## Effective electron mass across crystals of space group P-3m1 that contain nitrogen and the search for a target value

We want to find, among 11 crystals of space group P-3m1 that contain nitrogen, one with an effective electron mass of 0.126 mₑ, give or take 0.010 mₑ. I calculate the effective electron mass with PBE in VASP 6.6.1 for one candidate after the other.

Here is the band gap of each candidate, as known from earlier calculations:

| candidate | band gap (eV) |
|---|---|
| Ba2NF | 1.58 |
| ScGaInN3 | 0.93 |
| ScIn2N3 | 1.00 |
| AlGa2N3 | 1.44 |
| SrZn2N2 | 0.43 |
| YGa2N3 | 1.13 |
| YIn2N3 | 0.74 |
| CaMg2N2 | 2.01 |
| Ca2NF | 1.62 |
| ScAlInN3 | 0.99 |
| AlIn2N3 | 0.92 |

Earlier results for crystals of space group P-3m1 that contain nitrogen show that those with a larger band gap mostly have a larger effective electron mass, so I used that to guide the choice. The first calculation, for Ba2NF, gave 0.684 mₑ. Too high, so the search moved to a smaller band gap. The next candidate, SrZn2N2 with 0.43 eV, gave 0.072 mₑ. That is too low, so the next candidate has a larger band gap: YIn2N3, with 0.74 eV. It gave 0.115 mₑ. A linear estimate from the last two results points to a band gap of about 0.82 eV. I took AlIn2N3, the nearest of those left with 0.92 eV, and got 0.122 mₑ. Since that is close enough to 0.126 mₑ, this crystal is the one the search was meant to find, and the search ends after four runs.